Among 12 crystals of space group I4/mmm, I looked for one with a Young's modulus of 52.87 GPa to within 7.00 GPa, running PET-OMat-S in UPET 0.3.1 on one candidate after the other. Earlier calculations already provide the volume per atom of all candidates:

| candidate | volume per atom (Å³) |
|---|---|
| NiAgSn | 17.25 |
| Ca2ZnP2 | 26.08 |
| BaMnBiP | 27.52 |
| Ag5Au4 | 17.82 |
| Li5BrCl4 | 17.85 |
| ZrAgGe | 18.75 |
| InCo2Ni | 13.12 |
| MgPb2Te2Se | 31.78 |
| WSi2 | 13.67 |
| Co4Pd | 11.83 |
| TiGa5Fe2 | 14.40 |
| TiMn2Ga5 | 14.64 |

In earlier results for crystals of space group I4/mmm, the volume per atom and the Young's modulus mostly move in opposite directions. A larger volume per atom therefore points to a lower Young's modulus, and that guides the choice.

1. First up is BaMnBiP. Its Young's modulus comes out at 43.20 GPa.
2. That is too low, so the next pick has a smaller volume per atom: Ca2ZnP2, with 26.08 Å³. It gives 42.05 GPa.
3. Against the rule of thumb, Ca2ZnP2 took the value further from the target. Clearly the volume per atom does not decide everything, and the search continues. To bring the value up, the next candidate has a smaller volume per atom: Li5BrCl4 (17.85 Å³). The result is 46.83 GPa.

This is close enough to 52.87 GPa, and the search ends here after three runs.